Calculations with PET-OMat-S in UPET 0.3.1, made for one candidate at a time, are to find which of 13 crystals of space group R3 has a mean nearest-neighbour distance of 2.6113 Å, within 0.0300 Å. For all candidates, the mean atomic mass is known beforehand. It is listed below.

| candidate | mean atomic mass (u) |
|---|---|
| Si6GeC | 32 |
| Fe3PdIr3 | 122 |
| Li2HfWO6 | 47 |
| Li2TiWO6 | 34 |
| MnBe3AgAu3 | 98 |
| Ti2FeNiO6 | 31 |
| Co3IrSi3Ge | 66 |
| MgCdGeSnO6 | 42 |
| K6NbSbSe8 | 68 |
| Li2ZrWO6 | 38 |
| YAl3O6 | 27 |
| CuAuSn2 | 124 |
| Sc2TiInO6 | 35 |

Earlier results for crystals of space group R3 show that those with a higher mean atomic mass mostly have a larger mean nearest-neighbour distance. This relation guides the choice among the candidates.

1. For MnBe3AgAu3, the first candidate, the calculated mean nearest-neighbour distance is 2.4747 Å.
2. Too low a result calls for a higher mean atomic mass. The choice falls on Fe3PdIr3, whose mean atomic mass is 122 u, and it gives 2.6054 Å.

The result agrees with 2.6113 Å within the tolerance, which identifies this crystal as the one sought.